The volume per atom of TiSiC2 (P3m1) depends on the biaxial strain in the (0001) plane. The aim is a value of 11.480 Å³, within 0.020 Å³. The runs use LDA in the unnamed plane-wave code. Calculations are available only at -1, 0, +1 and +2 %.

The first run is at 0 %. It gives 11.310 Å³. A result that is too low calls for a change of setting. The change is chosen because stretching a crystal usually gives it more volume. +1 % is taken next. It yields 11.466 Å³. This value is close enough to the target. The search is complete.